The question was what biaxial strain in the (0001) plane brings the minimum direct gap of In4Se3S (R3m) to 0.651 eV, give or take 0.020 eV. I searched for the answer with PBE+D3(BJ) in VASP. Runs are possible only at -2.4, -1.6, -0.8 and 0 %.

I started at 0 % and got 0.212 eV.

The value from my first run was too low, and that run had used the last setting available in that direction. That left one side only, so I tried −1.6 % and got 0.508 eV.

A linear estimate from the two latest runs gives about −2.37 %. The nearest available setting is −2.4 %, and there the result was 0.655 eV.

Close enough to the target, so I stopped here.